# Matching a target density within crystals that contain carbon

This entry records a search among 12 crystals that contain carbon for a density of 3.692 g/cm³, within 0.300 g/cm³. I run r2SCAN+rVV10 in the unnamed plane-wave code for one candidate at a time. The candidates and their mean atomic masses, which are already known:

```
candidate,structure,mean atomic mass (u)
GeSn3C2,P3m1,75.46
CO2,rutile,14.67
Si7C9,Pmm2,19.04
Ti2BC,P2_1/m,29.64
SnC,P6_3mc,65.36
V3RuCN3,P3m1,38.49
YNiC2,Amm2,42.91
Se2C,Pna2_1,56.65
Li4GeCO6,C2,17.37
Hf2GaC,R-3m,109.68
Ge2CO6,C222,28.14
TaCrC2,P4/mmm,64.24
```

The choice is guided by earlier results for crystals that contain carbon, where a higher mean atomic mass has mostly come with a higher density.

1. I start with Hf2GaC, which gives 11.399 g/cm³.
2. The result is too high. Next is V3RuCN3, whose mean atomic mass is lower at 38.49 u, and it gives 7.121 g/cm³.
3. Too high, so I move to a lower mean atomic mass and pick CO2 (14.67 u). The result is 1.806 g/cm³.
4. The last two results define a straight line that reaches the target at a mean atomic mass of about 23.12 u. Of the candidates not yet calculated, Si7C9 (19.04 u) is closest, and its result is 2.384 g/cm³.
5. The value falls short, so the next candidate is Ti2BC, with the higher mean atomic mass of 29.64 u. I get 4.699 g/cm³.
6. Going by a straight line through the last two results, the target lies near a mean atomic mass of 25.03 u. The closest remaining candidate is Ge2CO6, at 28.14 u, which gives 3.623 g/cm³.

I stopped here, since this crystal fits the target of 3.692 g/cm³.